Which of 10 crystals that contain tantalum has a formation energy of -1.732 eV/atom, within 0.060 eV/atom? I calculate the formation energy with BEEF-vdW in VASP, one candidate at a time.

Earlier calculations give the mean nearest-neighbour distance for each candidate, as listed here.

```
candidate    structure  mean nearest-neighbour distance (Å)
Ta2O5             C2/c                               1.9019
TaPt2W5          P-4m2                               2.6039
TiTaRu2        Heusler                               2.7148
ZrTaAlC         P6_3mc                               2.3902
TaPt            P4/mmm                               2.8325
TaAlRu2        Heusler                               2.6821
TaNb2Al7Ni2         Cm                               2.6705
Lu2TaN3O          Immm                               2.0551
TiTaAlC         P6_3mc                               2.3165
TaInRu2        Heusler                               2.7670
```

For crystals that contain tantalum, a larger mean nearest-neighbour distance has mostly gone with a higher formation energy in earlier results, and this guides my choice. For TiTaAlC, the first candidate, I get a formation energy of -0.676 eV/atom. I need a lower value, so I go to a crystal with a smaller mean nearest-neighbour distance. For Ta2O5, with 1.9019 Å, I get -2.871 eV/atom. By a straight line through the two latest results, the target should lie at a mean nearest-neighbour distance near 2.1170 Å. The remaining crystal closest to this is Lu2TaN3O (2.0551 Å). Its result is -1.584 eV/atom. At this point I have to report that the search found nothing. From the rule I followed and the results collected, the mean nearest-neighbour distance of the wanted crystal should lie between 1.9019 Å and 2.0551 Å. No candidate still on my list has a mean nearest-neighbour distance in that range. For comparison, the closest result was Lu2TaN3O's, -1.584 eV/atom.